Which of these 10 crystals of three elements has an effective hole mass of 0.55 mₑ? We accept anything within 0.09 mₑ and check candidates one by one with PBEsol calculations in VASP 6.6.1.

The table below lists the band gap for each candidate, taken from earlier calculations.

| candidate | band gap (eV) |
|---|---|
| Zn2TeSe (P3m1) | 0.468 |
| LuTaO4 (P2/c) | 3.983 |
| Cd10Se9S (Cm) | 0.503 |
| CuBO2 (P2_1/c) | 1.590 |
| Ga4AsP3 (Amm2) | 1.247 |
| Mg4Te3S (Cm) | 1.809 |
| ScInN2 (Pmmn) | 1.717 |
| Al2Se2S (Cm) | 1.214 |
| RbClO3 (R3m) | 5.130 |
| Sr5As3H (P6_3/mcm) | 0.574 |

Among crystals of three elements, earlier results show that a larger band gap mostly comes with a larger effective hole mass. This guides which candidate we try next.

We start with RbClO3, and its effective hole mass comes out as 3.11 mₑ. The result exceeds the target. The next choice, ScInN2, has a smaller band gap of 1.717 eV and gives 0.57 mₑ. That matches the target of 0.55 mₑ, and we can stop after two runs.